Here the target is a volume per atom of 23.203 Å³ for Na6BrCl5 (Cmmm), within 0.030 Å³, and the quantity we vary is the biaxial strain in the (010) plane. Calculations are done with PBE in VASP. Keep in mind that calculations are available only at -1.5, -1, -0.5 and 0 %, so the answer has to be one of these settings.

A first run at 0 % gives 23.721 Å³. So far the result is too high. Recall that stretching a crystal usually gives it more volume. Following that, we try -0.5 % next and obtain 23.542 Å³. From the last two runs, a linear estimate gives roughly -1.45 %. The closest available choice is -1.5 %, where we find 23.188 Å³. That is within the tolerance, which ends the search after three runs.